# Finding the biaxial strain in the (010) plane that gives In3Pd5 (Pbam) the wanted volume per atom

The question addressed here is at which biaxial strain in the (010) plane the volume per atom of In3Pd5 (Pbam) reaches 17.23 Å³, within 0.02 Å³, and calculations with UPET 0.3.1 at the PET-OMat-S level are used to answer it. Calculations are available only at -1, -0.5, 0, +0.5 and +1 %, so the answer has to be drawn from these settings.

The first run, at +0.5 %, gives 17.33 Å³. The result so far was too high, and since stretching a crystal usually gives it more volume, the next run used −0.5 %, which gave 17.15 Å³. A straight line through the last two runs reaches the target at about −0.06 %, and the nearest available setting, 0 %, gives 17.24 Å³. This lies within the tolerance, and the search ended there.